## AlRu (CsCl type): biaxial strain in the (001) plane required for a target minimum optical phonon frequency

Calculations with PBEsol in VASP 6.6.1 serve to find the biaxial strain in the (001) plane at which the minimum optical phonon frequency of AlRu (CsCl type) equals 293 cm⁻¹ within 2 cm⁻¹. Calculations are available only at -3, -1.5, +1.5 and +3 %.

The initial run at +1.5 % yields 308 cm⁻¹. The value exceeds the target, and the way to go is not yet known. A run at -1.5 % gives 330 cm⁻¹. Drawn through the last two runs, a straight line meets the target at about +3.5 %. The next run is at +3 %, the nearest setting, and gives 294 cm⁻¹. This is close enough to the target, and three runs suffice.